This section searches for the share of Te replaced by S that brings the lattice parameter a of Ga2TeSe (single layer) to 3.978 Å, within 0.010 Å. All runs use PBE in GPAW 26.7.0. Only the settings 0, 33.3, 66.7 and 100 % are open to us for calculations.

We start at 100 % and obtain 3.732 Å.

I start at one end of the range, and the result falls short. This leaves settings on one side only. With 66.7 %, the value becomes 3.807 Å.

The last change helps but falls short, so the next run goes further, to 33.3 %. It yields 3.891 Å.

Since the last step brings us closer without reaching the target, we go on to 0 %, which gives 3.980 Å.

The result falls within the tolerance, so no further run is needed.